The question for Li2AgSb (Cmcm) is at which biaxial strain in the (001) plane its volume per atom reaches 21.22 Å³, within 0.04 Å³. We answer it with r2SCAN calculations in VASP. The available settings are 0, +0.8, +1.6 and +2.4 %, and any answer must come from this list.

Our first calculation was done at 0 %. It gives 20.72 Å³. Our current value was too low. Physics helps here: stretching a crystal usually gives it more volume. That fixes the side of the next setting, +1.6 %, and the run there gave 21.24 Å³.

That meets the target of 21.22 Å³ within the tolerance, which ends the search after two runs. For exactly 21.22 Å³, interpolation between the runs gives a setting of about +1.538 %.